The biaxial strain in the (0001) plane at which the strain normal to the plane of BN (wurtzite) reaches 0.15 % within 0.03 % is sought. It is determined by PBE+D4 calculations with VASP. Calculations can be carried out only at -2.4, -1.2, +1.2 and +2.4 %.

A first run is made at +2.4 %, giving −0.26 %. It is known that a crystal that is stretched in a plane usually gets thinner across it. With the current value too low, −1.2 % was therefore chosen next, and 0.14 % was obtained. This result lies within the tolerance of the target value, so no further runs were made.